### Adjusting biaxial strain in the (0001) plane to reach a specified Fermi velocity in IrRu (WC type)

For IrRu (WC type), the biaxial strain in the (0001) plane is varied until the Fermi velocity comes to 5.793 ×10⁵ m/s, within 0.020 ×10⁵ m/s. The calculations use PBEsol in VASP. Only the settings -3, -2, -1 and 0 % are available for runs.

A first calculation at 0 % yields 5.603 ×10⁵ m/s. Because the first run sat at the edge of the range and its value was too low, the search can only move in one direction. -2 % is next and yields 5.790 ×10⁵ m/s. That meets the target of 5.793 ×10⁵ m/s. Search complete.